The question is which of 9 elemental crystals has a transverse speed of sound of 1.67 km/s, within 0.07 km/s. The transverse speed of sound is calculated with PBEsol in VASP 6.6.1, one candidate at a time.

The following table gives the volume per atom of the candidates. These values come from earlier calculations.

```
candidate  structure  volume per atom (Å³)
La          P6_3/mmc                34.119
Ti               fcc                16.639
Pd               fcc                14.520
Si             Pm-3m                15.858
C                R-3                 5.551
Mg              C2/m                22.547
Bi              R-3m                34.421
Ni               fcc                10.377
Rh              R-3m                13.527
```

For elemental crystals, earlier results link the volume per atom to the transverse speed of sound. A larger volume per atom mostly means a lower transverse speed of sound. Candidates are chosen accordingly.

The first candidate is Pd. Its transverse speed of sound comes out as 2.09 km/s.

The last result is too high. A crystal with a larger volume per atom is next. This is Ti, with a volume per atom of 16.639 Å³. It gives 2.80 km/s.

With Ti, the value moved the wrong way. So the volume per atom alone does not decide the outcome. Since the value is too high, Mg follows. Its volume per atom of 22.547 Å³ is larger. The calculation gives 3.37 km/s.

The result for Mg moved away from the target. This goes against the rule of thumb. The volume per atom is not all that counts. Since the value is too high, La follows. Its volume per atom of 34.119 Å³ is larger. The calculation gives 1.68 km/s.

This is the crystal looked for. The search concludes.